Which of the films with (11-20) faces has the wanted ionisation energy

Our target is an ionisation energy of 5.23 eV, with a tolerance of 0.10 eV, somewhere among 12 films with (11-20) faces. We calculate the candidates one by one with PBEsol in GPAW 26.7.0. The table below lists the band gap of every candidate, as known from earlier calculations.

```
candidate          crystal structure                    film  band gap (eV)
Li2Ga2SeS3(11-20)                  –  8 Å, Se at the surface          1.892
MgSnSb2(11-20)                   R3m                   4.6 Å          0.844
K4ZnAs2(11-20)                  R-3m                   5.7 Å          0.568
MgZn3S4(11-20)                  P3m1                   7.7 Å          2.820
In2SbAs(11-20)                  P3m1                   4.4 Å          1.500
CaSb2O6(11-20)                 P-31m                  10.5 Å          1.839
NaBiTe2(11-20)                   R3m                   5.2 Å          1.023
Na3LiS4(11-20)                 P-6m2                   8.6 Å          1.254
ZrZnO3(11-20)                    R3c                   5.3 Å          2.929
InCuO2(11-20)                   R-3m                   5.0 Å          0.399
KNaF2(11-20)                    R-3m                   7.0 Å          4.903
Al2SbAs(11-20)                   R3m                  10.5 Å          0.430
```

Earlier results for films with (11-20) faces show that those with a larger band gap mostly have a higher ionisation energy. This guides which candidate to try next.

We start with Li2Ga2SeS3(11-20), which gives 5.83 eV.

Too high, so we choose a smaller band gap. The next candidate is Na3LiS4(11-20) (1.254 eV), which gives 4.14 eV.

A straight line through the last two results puts the target at a band gap of about 1.665 eV. Of the candidates left, In2SbAs(11-20) comes nearest (1.500 eV), and it gives 5.16 eV.

This crystal therefore meets the target of 5.23 eV, and the search is complete after three runs.